Which of the crystals of space group Cmc2_1 has the band gap we want

The question is which of 10 crystals of space group Cmc2_1 reaches a band gap of 5.3 eV, give or take 0.2 eV. Each candidate gets its own GLLB-SC calculation in GPAW. All structures had already been relaxed with PBEsol before these calculations.

What we do know up front is the mean atomic mass of every candidate:

| candidate | mean atomic mass (u) |
|---|---|
| Mg3Se2S | 43.8 |
| Cs2Se3 | 100.5 |
| Ga2InN3 | 49.4 |
| Y3GaO6 | 43.2 |
| TiSi2C3 | 23.3 |
| K2Se3 | 63.0 |
| BaCa2As2 | 73.5 |
| Rb2Se3 | 81.6 |
| Al2O3 | 20.4 |
| Ba2CaAs2 | 92.9 |

For crystals of space group Cmc2_1, a higher mean atomic mass has mostly gone with a smaller band gap in earlier results, so that's a useful guide here.

We begin with K2Se3 and get a band gap of 1.5 eV.

Since the result is below the target, we pick Al2O3 with its lower mean atomic mass of 20.4 u. That gives 8.1 eV.

From a straight line through the last two results, the target sits at about 38.5 u in mean atomic mass. Nearest of the remaining candidates is Y3GaO6 (43.2 u), which gives 6.6 eV.

Too high. Next is Ga2InN3, whose mean atomic mass is higher at 49.4 u, and it gives 2.1 eV.

A linear estimate from the last two runs points to a mean atomic mass of around 45.0 u. So next is Mg3Se2S, at 43.8 u, and the result is 5.3 eV.

This crystal fits, and the search ends after five runs.